Using PBEsol in the unnamed code, I searched 10 crystals of space group P6_3/mmc for a mean nearest-neighbour distance of 2.64 Å, within 0.03 Å, one calculation at a time.

I started from the known mean atomic mass of each candidate:

\begin{tabular}{lr}
\hline
candidate & mean atomic mass (u) \\
\hline
TlAuS2 & 116.4 \\
Mg2AlInO5 & 30.0 \\
Zr2GaC & 66.0 \\
YAgO2 & 57.2 \\
Ga2CS & 45.9 \\
CaCuBi & 104.2 \\
Mn3Ga & 58.6 \\
Si & 28.1 \\
YbC6 & 35.0 \\
AuSn & 157.8 \\
\hline
\end{tabular}

Earlier results offer a useful hint for crystals of space group P6_3/mmc. Those with a higher mean atomic mass mostly also have a larger mean nearest-neighbour distance, so I chose with that in mind. First up is YAgO2, with a mean nearest-neighbour distance of 2.09 Å. Since the value is too low, I chose TlAuS2, with a mean atomic mass of 116.4 u, which is higher. The result is 2.66 Å. With this, the search is over: this crystal is the one I was after.